### Which share of Te replaced by Se gives CdSn2Pb3Te6 (Cmmm) the wanted lattice parameter c

At which share of Te replaced by Se does the lattice parameter c of CdSn2Pb3Te6 (Cmmm) reach 6.129 Å, within 0.002 Å? We answer this with PET-OMat-S calculations in UPET 0.3.1. Settings available for runs: 0, 33.3, 50, 83.3 and 100 %. Intermediate values are not covered.

A first run at 50 % yields 6.275 Å. That is too high, and one run does not show which way to go, so a second run is made at 33.3 %. It gives 6.356 Å. A straight line through the two latest runs hits the target near 80 %, so the next run is at 83.3 %. It gives 6.128 Å. This meets the target of 6.129 Å within tolerance, and the search ends after three runs in total.